Our goal is a maximum zone-centre phonon frequency without LO shift of 188.7 cm⁻¹, within 10.0 cm⁻¹, among 10 crystals of space group P3m1. We run PET-OMat-S in UPET on one candidate at a time.

From earlier calculations we already know the volume per atom of every candidate. The values are collected here:

| candidate | volume per atom (Å³) |
|---|---|
| MnNiPt | 13.6 |
| HfRuN2 | 11.8 |
| MnHgPI | 26.2 |
| Zn4Hg2SeS5 | 22.9 |
| ZnCdPbSe3 | 30.7 |
| Ga3In3Sb2As4 | 28.9 |
| HfTaNb4N6 | 11.2 |
| Al2GaInP4 | 22.2 |
| TaSi5SnC5 | 12.8 |
| ZnCdO2 | 14.6 |

Within crystals of space group P3m1, earlier results link the two properties. Crystals with a larger volume per atom mostly have a lower maximum zone-centre phonon frequency without LO shift, and we pick the next candidate with this in mind.

For Zn4Hg2SeS5, the first crystal we try, the result is 321.6 cm⁻¹. Since the result is too high, the next candidate should have a larger volume per atom. We take MnHgPI (26.2 Å³) and get 267.4 cm⁻¹. We are above the target. The next crystal, Ga3In3Sb2As4, has a larger volume per atom (28.9 Å³) and gives 234.0 cm⁻¹. That is too high, so we move to a crystal with a larger volume per atom: ZnCdPbSe3, at 30.7 Å³. It gives 188.8 cm⁻¹. With this result, the crystal we were after has been found.